For 11 crystals of space group P2/m that contain oxygen, the aim is to find one with a minimum direct gap of 6.185 eV (tolerance 0.100 eV). The minimum direct gap was obtained one candidate at a time, using HSE06@PBE in GPAW. The structures used were not relaxed with the present method but had been relaxed earlier with PBE. For each candidate, the mean atomic mass is already available:

\begin{tabular}{lr}
\hline
candidate & mean atomic mass (u) \\
\hline
TaSbO5 & 54.7 \\
SrCaLi8B4O12 & 16.1 \\
Mg5HgO6 & 34.8 \\
ZrSi2GeO8 & 29.0 \\
SrLi8CdB4O12 & 18.9 \\
SiGe2SnO8 & 35.0 \\
HfSn3O8 & 55.2 \\
ZrSi3O8 & 25.3 \\
GeSn3O8 & 46.4 \\
HfSi2GeO8 & 36.3 \\
HfZn4SnO8 & 49.1 \\
\hline
\end{tabular}

Previous results on crystals of space group P2/m that contain oxygen were used as a guide. For these, a higher mean atomic mass has mostly been accompanied by a smaller minimum direct gap. For GeSn3O8, taken as the first candidate, 2.299 eV is obtained. To bring the result up, SrCaLi8B4O12 was tried, having a lower mean atomic mass of 16.1 u. It gives 6.254 eV. The result lies within tolerance, so this is the crystal being searched for.